**Searching crystals that contain tellurium for a chosen basal-plane lattice thermal conductivity at 300 K**

Among 14 crystals that contain tellurium, we look for one with a basal-plane lattice thermal conductivity at 300 K of 3.7 W/(m K), to within 0.4 W/(m K). Each candidate is calculated in turn with PBEsol, using the unnamed plane-wave code. For each candidate the transverse speed of sound is known from earlier calculations, and the values are as follows.

```json
[
  {"candidate": "ZnCd3Te2Se2 (P3m1)", "transverse speed of sound (km/s)": 1.687},
  {"candidate": "Hg4Te2SeS (P3m1)", "transverse speed of sound (km/s)": 1.305},
  {"candidate": "Zn3CdTe2Se2 (P3m1)", "transverse speed of sound (km/s)": 1.901},
  {"candidate": "MgCu2GeTe4 (I-42m)", "transverse speed of sound (km/s)": 1.889},
  {"candidate": "Hg5Te4Se (R3m)", "transverse speed of sound (km/s)": 1.320},
  {"candidate": "Cd4Te2SeS (P3m1)", "transverse speed of sound (km/s)": 1.595},
  {"candidate": "InCuTe2 (I-42d)", "transverse speed of sound (km/s)": 1.852},
  {"candidate": "MgZn4Te5 (I-4m2)", "transverse speed of sound (km/s)": 1.954},
  {"candidate": "Zn5TeSeS3 (R3m)", "transverse speed of sound (km/s)": 2.488},
  {"candidate": "CdAg2SnTe4 (I-42m)", "transverse speed of sound (km/s)": 1.488},
  {"candidate": "Cd5TeSeS3 (R3m)", "transverse speed of sound (km/s)": 1.710},
  {"candidate": "Zn3Te2S (P3m1)", "transverse speed of sound (km/s)": 2.193},
  {"candidate": "Pb8Te4SeS3 (R-3m)", "transverse speed of sound (km/s)": 1.876},
  {"candidate": "Cd5HgTe4Se2 (P3m1)", "transverse speed of sound (km/s)": 1.485}
]
```

We are guided by earlier results for crystals that contain tellurium, in which those with a higher transverse speed of sound mostly show a higher basal-plane lattice thermal conductivity at 300 K. Our first choice is Cd5HgTe4Se2. The result is 2.0 W/(m K). That is too low, so we turn to a crystal with a higher transverse speed of sound: Cd4Te2SeS, whose transverse speed of sound is 1.595 km/s. It gives 3.5 W/(m K). The search is complete after two runs, since this crystal meets the requirement.